The task is to find, among 17 crystals that contain tungsten, one with a density of states near the Fermi level within 0.020 states/eV per atom of 0.139 states/eV per atom. Each candidate requires a separate WC calculation in GPAW. The atomic positions and cell shapes come from an earlier relaxation with PBEsol. The mean atomic mass of each candidate, known beforehand, is given in the table.

```
candidate         structure  mean atomic mass (u)
CoNiW2               P4/mmm                 121.3
HfTa3WC5               Imm2                  96.5
TiW3                   Cmmm                 149.8
Ta3VWC5                Imm2                  83.8
VWN2                   Pmm2                  65.7
K2ZrWSe6             P4/mmm                  82.7
TaW2CN2                P3m1                  98.1
RuWN2              P6_3/mmc                  78.2
AgWO3      cubic perovskite                  67.9
NaW2O6                Fm-3m                  54.1
WMoC                    R3m                  97.3
TaNbW2                 P4mm                 160.4
TaNbW2                 P2/m                 160.4
KCuWN2                P-4m2                  62.9
NbW2Mo                 P4mm                 139.1
Ta3NbWC5               Imm2                  88.0
AgW2O6                Fm-3m                  63.5
```

In earlier results for crystals that contain tungsten, the density of states near the Fermi level mostly rises with the mean atomic mass: a higher mean atomic mass goes with a higher density of states near the Fermi level. The candidates are chosen accordingly.

The first candidate is TaNbW2 (P2/m), with a density of states near the Fermi level of 0.680 states/eV per atom. The value is above the target, which calls for a lower mean atomic mass. Ta3VWC5, at 83.8 u, gives 0.448 states/eV per atom. The result exceeds the target. The next candidate has a lower mean atomic mass: NaW2O6 (54.1 u), giving 0.146 states/eV per atom. With this result the crystal matches the target of 0.139 states/eV per atom within the tolerance, and the search stops.